Our goal was a density of states near the Fermi level of 0.649 states/eV per atom, within 0.005 states/eV per atom, for VMn2SbTe5 (single layer). The question was which biaxial strain in its plane gave this, and we found out by calculation with PBEsol in GPAW. We restricted ourselves to 0, +1, +2 and +3 %, because no calculations could be carried out at any other setting.

At +3 %, the first calculation gave 0.540 states/eV per atom. We had started at one end of the range, and the result there was already too low. Because no setting lay further out on that side, the search could only continue in the other direction. The next run used +1 % and returned 0.609 states/eV per atom. We drew a straight line through the last two results. It crossed the target at about −0.2 %, so we ran the nearest available setting, 0 %, and got 0.646 states/eV per atom. That result fell within the tolerance of the target, and we ended the search after three runs.